Which share of Ta replaced by Nb gives TaCr2 (P6_3/mmc) the right lattice parameter c

So, for TaCr2 (P6_3/mmc): which share of Ta replaced by Nb brings its lattice parameter c to 7.981 Å, to within 0.003 Å? We'll work it out with MACE-MPA-0, using MACE. We can only run it at 0, 25, 50, 75 and 100 %, so those are the settings to pick from.

The first run, at 75 %, gives 7.997 Å.

The value is above the target, but one run doesn't tell us which way to move. At 25 % we get 7.966 Å.

If you draw a straight line through the last two points, it reaches the target near 49 %. So we go to 50 %, the closest available, and get 7.982 Å.

That lands inside the tolerance around the target of 7.981 Å, so we stop.